**Finding the share of S replaced by Se that gives Li2S (antifluorite) a set band gap**

Which share of S replaced by Se gives Li2S (antifluorite) a band gap of 3.999 eV, within 0.030 eV? Each run is an HSE06+D3(BJ) calculation in VASP. The crystal structures had been relaxed with PBEsol before these calculations. Calculations can be done at 0, 25, 50, 75 and 100 % only.

Starting at 75 %, the result is 3.846 eV. The value is below the target, and the direction is not yet known. Second run at 25 % gives 4.013 eV. This is within the tolerance, so the search ends. By interpolation, 3.999 eV exactly would fall at about 29.2 %.